This search looks among 10 crystals of space group Pm-3m for a volume per atom of 26.8 Å³ within 0.7 Å³. Candidates are taken one by one, and each is calculated with LDA in VASP 6.6.1. The table gives the known mean atomic mass of every candidate.

| candidate | mean atomic mass (u) |
|---|---|
| La3SnC | 109.49 |
| La | 138.91 |
| As | 74.92 |
| B | 10.81 |
| Cu | 63.55 |
| Li3SeCl | 27.05 |
| YbB6 | 33.99 |
| Na3SbH | 38.35 |
| Si | 28.09 |
| Tc | 97.00 |

Among crystals of space group Pm-3m, a higher mean atomic mass has mostly gone with a larger volume per atom in earlier results. This guides which candidate to try next.

First, La is calculated, with a result of 31.4 Å³. Since the result is above the target, the next candidate should have a lower mean atomic mass. We choose La3SnC (109.49 u), which gives 26.5 Å³. This crystal therefore meets the target of 26.8 Å³, and the search is complete.